The aim was to find the pressure at which the lattice parameter b of Cd4SeS3 (Cm) reached 4.17 Å within 0.01 Å. This was determined from PBE calculations in VASP 6.6.1. The grid of settings comprised 0, 2, 4 and 6 GPa only.

A first calculation was made at 0 GPa and gave 4.25 Å. Because pressure usually shortens the lattice parameters, and the result up to that point was too high, 4 GPa was chosen next. It gave 4.15 Å. Since the results at 0 GPa and 4 GPa bracketed the target, 2 GPa was chosen next and gave 4.20 Å. The search ended without a suitable setting. The results for the neighbouring settings 2 GPa and 4 GPa bracketed the target of 4.17 Å, yet both lay outside the tolerance. Of the two, 4 GPa came closest, giving 4.15 Å, and a straight line between them reached the target at roughly 3.2 GPa.